Using r2SCAN in GPAW 26.7.0, we searched for the share of Al replaced by Ga giving a mean nearest-neighbour distance of 2.686 Å for Al3InSb4 (P-43m), to within 0.001 Å. The available runs covered 0, 33.3, 66.7 and 100 % and no other settings.

The first run, at 33.3 %, gave 2.689 Å.

As the value was too high and the direction unclear, we made a second run at 100 %. The result was 2.683 Å.

From a straight line through the last two points, the target lay at about 67 %. The run at 66.7 %, the nearest setting, gave 2.686 Å.

That result lay close enough to the target of 2.686 Å, so no further runs were made.